Our goal is a crystal with a formation energy of -0.32 eV/atom, within 0.08 eV/atom, chosen from 10 crystals of space group Cm. The calculations use PBEsol in Quantum ESPRESSO, and we run them for one candidate at a time. For each candidate, the volume per atom is already known from earlier calculations. The table that follows lists them.

| candidate | volume per atom (Å³) |
|---|---|
| Hg4TeSeS2 | 28.465 |
| GaInP2 | 22.576 |
| MgVSbO6 | 11.678 |
| NaLaZr2O6 | 13.860 |
| Cd4TeSeS2 | 27.859 |
| Zr5HfC3N3 | 12.188 |
| Zn4TeSeS2 | 22.018 |
| Al3SbAsP | 23.866 |
| Ge2Sb2Te5 | 29.854 |
| CsGeI2Br | 39.130 |

Among crystals of space group Cm, a larger volume per atom mostly goes together with a higher formation energy, as earlier results show. This gives us a useful hint for choosing the next candidate. First we take Hg4TeSeS2, for which the formation energy is -0.14 eV/atom. Since the value exceeds the target, the next candidate should have a smaller volume per atom. The calculation for Al3SbAsP, whose volume per atom is 23.866 Å³, gives -0.35 eV/atom. We can stop here: this crystal meets the target of -0.32 eV/atom.